## The thickness of a film with (110) faces at which GaP (zinc blende) attains a prescribed band gap

The thickness of a film with (110) faces is varied until the band gap of GaP (zinc blende) lies within 0.01 eV of 1.75 eV. The band gap is obtained with HSE06@PBE in GPAW. Before these calculations, the structures were relaxed with PBEsol. Only the settings 3.8, 7.7, 11.5 and 15.4 Å are available for calculation.

At 7.7 Å, the first run yields 1.87 eV. The result is above the target. A second run at 15.4 Å is needed to find the direction. It gives 1.75 eV. This result matches the target of 1.75 eV within the tolerance. The search ends here, after two runs.